The task: find which of 11 crystals that contain tantalum reaches a density of states near the Fermi level of 0.28 states/eV per atom, within 0.01 states/eV per atom, calculating one candidate at a time with MS-PBEl in VASP. For each candidate, the volume per atom is known from earlier calculations:

\begin{tabular}{lrr}
\hline
candidate & structure & volume per atom (Å³) \\
\hline
TaWSi2Ge2 & Cmmm & 14.687 \\
TaW & Cmmm & 16.575 \\
Ta2Si3Ge & Amm2 & 14.879 \\
Ta2WCN2 & Pm & 11.323 \\
Ti2TaSi2 & P4/mbm & 15.288 \\
Ta2VCN2 & Pm & 10.911 \\
TaWSi2C4 & P3m1 & 11.963 \\
Ta2RuCN2 & Pm & 11.439 \\
Ta2WB6 & R-3m & 9.035 \\
TaMo5 & P4/mmm & 15.897 \\
TaC & rock salt & 11.073 \\
\hline
\end{tabular}

Earlier results for crystals that contain tantalum show that those with a larger volume per atom mostly have a higher density of states near the Fermi level. This guides the choice. The search starts with TaWSi2Ge2: 0.24 states/eV per atom. The value is too low, so Ta2Si3Ge is tried next for its larger volume per atom of 14.879 Å³. It gives 0.27 states/eV per atom. That meets the target of 0.28 states/eV per atom, and the search stops after two runs.